The task is to find the biaxial strain in the (0001) plane that gives Ga3InS4 (P3m1) a density of 4.20 g/cm³ within 0.01 g/cm³. Each run is an r2SCAN+rVV10 calculation in VASP. We can run the calculations at -1, 0, +1 and +2 % and at no other setting.

At 0 %, the first calculation gives 4.14 g/cm³. So far the value is too low. The next setting follows from the fact that stretching a crystal usually lowers its density, which points to -1 %. Its result is 4.20 g/cm³. That result is within the tolerance of the target, which ends the search.